Among 14 sheets that contain chlorine, which reaches an ionisation energy of 7.190 eV to within 0.100 eV? VASP calculations with HSE06, one candidate at a time, will tell. Structures were relaxed beforehand with PBE+D3(BJ).

Table: band gap of each candidate, from earlier calculations.

| candidate | form | band gap (eV) |
|---|---|---|
| MgZnCl4 | 3 layers | 5.917 |
| MgCdCl4 | 3 layers | 5.458 |
| CuTe2Cl | 2 layers | 1.414 |
| InClO | single layer | 4.141 |
| AlCl3 | 3 layers | 6.692 |
| YScCl6 | single layer | 5.747 |
| CuCl | single layer | 4.098 |
| HfTiN2Cl2 | 2 layers | 2.189 |
| Bi2PICl2 | 2 layers | 1.608 |
| Mg2BrCl3 | single layer | 6.916 |
| Bi4BrCl3O4 | 2 layers | 3.466 |
| CdCl2 | parallel, Cl over a deeper Cl | 5.171 |
| LiBiCl4 | single layer | 3.837 |
| ZrNCl | 2 layers | 2.856 |

Guide for the choice: in earlier results for sheets that contain chlorine, the ionisation energy was mostly higher where the band gap was larger.

First run: LiBiCl4, giving 8.170 eV. Above the target. Next is HfTiN2Cl2, whose band gap is smaller at 2.189 eV, with a result of 6.989 eV. A straight line through the last two results puts the target at a band gap of about 2.469 eV. Nearest among the rest is ZrNCl (2.856 eV), which gives 7.254 eV. It meets the target 7.190 eV, and the search ends with this crystal.